The search covers 10 crystals that contain germanium and seeks a density of 4.76 g/cm³, within 0.06 g/cm³. The density of each candidate is calculated separately with PBE+D3(BJ) in CP2K.

For all candidates, the mean atomic mass is already available, as listed below.

| candidate | mean atomic mass (u) |
|---|---|
| GeO2 (C222_1) | 34.9 |
| Si5GeC6 (P31m) | 23.8 |
| SnGeSiC (P3m1) | 57.9 |
| Si7GeSn4 (Cm) | 62.0 |
| MgCdGe2As4 (P222_1) | 72.7 |
| GeSeS (Ima2) | 61.2 |
| Si5GeSnC5 (Pm) | 32.7 |
| GeSnAs2 (P3m1) | 85.3 |
| Ge3Sn (P3m1) | 84.1 |
| SiGeO4 (P1) | 27.5 |

Earlier results for crystals that contain germanium show that those with a higher mean atomic mass mostly have a higher density. This guides the choice of candidates.

Starting with Si5GeSnC5, the density is found to be 4.38 g/cm³. The result lies below the target. The search therefore moves to GeO2, whose mean atomic mass is higher at 34.9 u, and obtains 3.65 g/cm³. The value for GeO2 departs from the expected trend and moves away from the target. This shows that the mean atomic mass is not the sole influence. The search continues. Because the result is too low, MgCdGe2As4 is calculated next. Its mean atomic mass of 72.7 u is higher, and it yields 4.80 g/cm³. This is the crystal that was looked for, and the search ends.